## A target density of states near the Fermi level among films with (110) faces

The aim of this search is to find which of 9 films with (110) faces has a density of states near the Fermi level of 0.26 states/eV per atom, within 0.03 states/eV per atom. The density of states near the Fermi level is calculated with optB88-vdW in SIESTA for one candidate at a time.

The following table collects the mean nearest-neighbour distance of every candidate, taken from earlier calculations.

| candidate | crystal structure | film | mean nearest-neighbour distance (Å) |
|---|---|---|---|
| Ni3Sn4(110) | C2/m | 11.4 Å | 2.579 |
| CoNiCu(110) | Imm2 | 10.1 Å | 2.445 |
| YSb(110) | rock salt | 13.0 Å | 3.049 |
| NiPtRu2(110) | Pmmm | 8.7 Å | 2.546 |
| ZnCu(110) | CsCl type | 6.2 Å | 2.544 |
| IrTe2(110) | C2/m | 9.3 Å | 2.618 |
| TiMoSi2(110) | P2_1/m | 9.2 Å | 2.482 |
| CdAg2(110) | Immm | 9.8 Å | 2.951 |
| RhO2(110) | rutile | 12.7 Å | 1.963 |

Earlier results for films with (110) faces indicate that a larger mean nearest-neighbour distance mostly goes together with a lower density of states near the Fermi level. The choice of candidates was based on this.

1. The first calculation is made for IrTe2(110) and gives 0.57 states/eV per atom.
2. With the result too high, CdAg2(110) is chosen next for its larger mean nearest-neighbour distance of 2.951 Å. It gives 0.34 states/eV per atom.
3. As this is above the target, the next candidate is YSb(110), whose mean nearest-neighbour distance of 3.049 Å is larger. Its calculation yields 0.26 states/eV per atom.

This value meets the target within the tolerance, so this crystal is the one being looked for.